Which of 8 crystals of four elements has an effective hole mass of 1.037 mₑ, to within 0.050 mₑ? We calculate the effective hole mass with PBE+U in VASP, one candidate at a time. The crystal structures had been relaxed beforehand with a different method, PBEsol.

For reference, the table below lists the minimum direct gap of every candidate, taken from earlier calculations.

```
candidate  structure  minimum direct gap (eV)
KLaZnH6         P3m1                     1.68
KYHf2O6        I-42m                     4.26
Zr2HfTiO8         Pm                     3.80
KZnInH6        P-6m2                     1.78
CdPbSeS         P3m1                     1.57
Li2NbBiO6        R-3                     1.78
KScZr2O6       I-42m                     3.24
Cd2SeSO8        Amm2                     2.60
```

For crystals of four elements, previous results suggest that the effective hole mass is mostly larger where the minimum direct gap is larger. The choice is guided by this.

For the first candidate, Zr2HfTiO8, the calculation gives 2.829 mₑ. Too high. The next candidate, CdPbSeS, has a smaller minimum direct gap (1.57 eV) and gives 0.672 mₑ. To bring the value up, we pick KZnInH6, whose minimum direct gap of 1.78 eV is larger. This yields 1.047 mₑ. That matches 1.037 mₑ within the tolerance, so this crystal is the one sought, found after three runs.